For NiPtSi (half-Heusler), find the biaxial strain in the (110) plane that gives a volume per atom of 13.53 Å³, to within 0.03 Å³. You compute each setting with PBEsol in Quantum ESPRESSO 7.5. You can run the calculation only at -3, -1.5, 0, +1.5 and +3 %.

The search begins at 0 %, which gives 13.70 Å³. The current value is too high. From physics we know that stretching a crystal usually gives it more volume, so -1.5 % is the sensible next choice. It yields 13.54 Å³. The value is within the tolerance, and the search ends after two runs.